**Finding a crystal with a target refractive index among crystals of three elements**

In this example we have 10 crystals of three elements and want to find one whose refractive index is 2.214, within 0.050. The refractive index is calculated for one candidate at a time, using LDA in VASP. Before these calculations, the crystal structures had already been relaxed with a different method, PBEsol. Before we start, it helps to look at what earlier calculations tell us. The following table gives the minimum direct gap for each candidate.

| candidate | minimum direct gap (eV) |
|---|---|
| Tl2SiF6 (Fm-3m) | 4.66 |
| AlBN2 (P3m1) | 5.14 |
| Cs4Br3Cl (Im-3m) | 4.37 |
| Al5As4P (Imm2) | 1.32 |
| Al3As2P (P3m1) | 2.03 |
| Rb4Br3Cl (Im-3m) | 3.98 |
| K4Br3Cl (Im-3m) | 3.92 |
| Mg2SeS (P-4m2) | 2.62 |
| Si5GeN8 (I-4) | 3.75 |
| Al2AsP (R3m) | 2.11 |

Earlier work on crystals of three elements shows a trend that helps here, since a larger minimum direct gap tends to come with a lower refractive index. Following this trend, we can pick the next candidate more sensibly.

To get started, we calculate Cs4Br3Cl and obtain 1.779. The result is too low. Following our rule, we turn to Si5GeN8, which has a smaller minimum direct gap of 3.75 eV, and obtain 2.201. With this result we have found the crystal we were after, and no further calculations are needed. In total, the search for 2.214 took two runs.